# Screening of crystals of space group P4/mmm that contain selenium for a chosen mean nearest-neighbour distance

Among 16 crystals of space group P4/mmm that contain selenium, one with a mean nearest-neighbour distance of 2.66 Å is sought. The tolerance is 0.02 Å. Calculations use PET-OMAD-S in UPET and cover one candidate per run.

The mean atomic mass is available for all candidates. The table shows it.

```
candidate,mean atomic mass (u)
AgSe3,86.20
AlGeAsSe,63.38
Ge4Se3S,69.94
LiInSe2,69.93
HgPbTeSe,153.59
Cd4Se3S,89.83
CdPbSe2,119.39
GaInSe2,85.62
Ba2SeS,96.42
SrCaW2Se6,96.92
ZnCd3Pb2Se6,107.57
Pb6TeSe2S3,135.41
Ba3GeSe4,100.06
Pb4Te2SeS,149.38
WSeO6,44.85
TlCu4Se3,86.93
```

For crystals of space group P4/mmm that contain selenium, earlier results link the mean atomic mass to the mean nearest-neighbour distance. A higher mean atomic mass mostly means a larger mean nearest-neighbour distance. Candidates are chosen accordingly.

First, GaInSe2 is tried. Its mean nearest-neighbour distance is 2.82 Å. The value lies above the target. So the next candidate should have a lower mean atomic mass. LiInSe2 is chosen, at 69.93 u. Its result is 2.70 Å. By a straight line through the last two points, the target needs a mean atomic mass of about 64.70 u. Of the remaining crystals, AlGeAsSe is closest with 63.38 u. It yields 2.66 Å. The tolerance is met. This crystal is the result of the search.